## Finding the pressure that gives CaO (rock salt) the wanted minimum direct gap

Problem: at which pressure does the minimum direct gap of CaO (rock salt) reach 3.80 eV, to within 0.01 eV? We answer this with PBEsol calculations in VASP 6.6.1. Keep in mind that calculations are available only at 0, 4, 8, 12 and 16 GPa, so the answer has to be one of these settings.

At 0 GPa, the first calculation yields 3.90 eV. Result of the first run, at an extreme setting: too high. Settings on one side are therefore excluded, and 8 GPa is run next. It gives 3.84 eV. A linear estimate from the last two points puts the target near 13.3 GPa. We take the closest setting, 12 GPa, and obtain 3.80 eV. The result lies within the tolerance, and we are done.